### Strain along [0001] under uniaxial stress required for a target volume per atom of Si3N4 (P6_3/m)

Target: a volume per atom of 10.67 Å³ for Si3N4 (P6_3/m), within 0.01 Å³, set by strain along [0001] under uniaxial stress. Runs use PBE in CP2K 2026.2. Settings other than -0.5, 0, +0.5 and +1 % are not available.

At 0 %, the first result is 10.64 Å³.
Because stretching a crystal usually gives it more volume, a value that is too low calls for a move to +0.5 %. That setting gives 10.67 Å³.
This meets the target within the tolerance, and no further runs are needed.